The task is to pick, from 11 crystals that contain tantalum, a crystal whose mean nearest-neighbour distance is 2.2111 Å, within 0.0100 Å. The mean nearest-neighbour distance is computed with AM05 in SIESTA, one candidate after another. The mean atomic mass is already known for every candidate, as listed below.

```
candidate  structure  mean atomic mass (u)
TaN        NiAs type                    97
TaPO          P2_1/c                    76
TiTaVN3         Imm2                    54
TaNO          P2_1/c                    70
TaAlCo2       P4/mmm                    81
ZrTaN2          C2/m                    75
TaGaO4      I4_1/amd                    52
TaNbO5        Pmc2_1                    51
Rb2KTa3O9       P3m1                    60
TaNb2CN2          Cm                    68
LiTaO3           R-3                    47
```

To choose the next candidate, it helps that for crystals that contain tantalum a higher mean atomic mass has mostly gone with a larger mean nearest-neighbour distance in earlier results.

For the first calculation I took TaAlCo2. The result is 2.5018 Å. That is too high, so the next candidate should have a lower mean atomic mass: Rb2KTa3O9, with 60 u. It gives 2.1318 Å. The linear estimate from the last two results is a mean atomic mass of roughly 65 u. TaNb2CN2, with 68 u, is the closest of those left, and its result is 2.2153 Å. So this is the one, and the search ends after three runs.